Which of 12 crystals with the zinc-blende structure has a density of 3.124 g/cm³, within 0.300 g/cm³? Candidates are calculated one at a time with PBE in VASP.

The mean atomic mass of each candidate is already known:

| candidate | mean atomic mass (u) |
|---|---|
| HfC | 95 |
| GaN | 42 |
| GeS | 52 |
| AuAs | 136 |
| GaAs | 72 |
| BePt | 102 |
| IrS | 112 |
| GaSb | 96 |
| TiB | 29 |
| CdS | 72 |
| GaBi | 139 |
| SiPb | 118 |

The choice is guided by earlier results for crystals with the zinc-blende structure: a higher mean atomic mass there mostly comes with a higher density.

The search starts with HfC, whose density comes out as 9.879 g/cm³. The result lies above the target, so the search moves to a lower mean atomic mass. TiB, at 29 u, gives 3.211 g/cm³. This crystal is the one sought, and the search ends.